Searching crystals of space group Pca2_1 for a chosen minimum direct gap

Using r2SCAN in VASP 6.6.1, we will calculate the minimum direct gap of 12 crystals of space group Pca2_1 one by one until we find one at 1.37 eV, allowing a deviation of 0.20 eV. Before we start, let's look at the volume per atom of each candidate, as found in earlier calculations.

```
candidate  volume per atom (Å³)
InAlN2                     12.7
ScAlN2                     11.9
ZrO2                       11.4
PdSnS                      19.6
CoAsS                      14.3
CdHgS2                     25.8
BeSiN2                      8.6
HfSe2                      22.8
HfO2                       11.0
ZrSe2                      23.4
HfS2                       19.6
AlBN2                       7.9
```

For crystals of space group Pca2_1, earlier results show a common pattern: when the volume per atom is larger, the minimum direct gap is mostly smaller. Let's use that to pick candidates.

As a first try, ZrO2 gives 4.50 eV. That is too high, so next is a crystal with a larger volume per atom: HfSe2, at 22.8 Å³. It gives 1.46 eV. This crystal matches the target, which ends the search after two runs.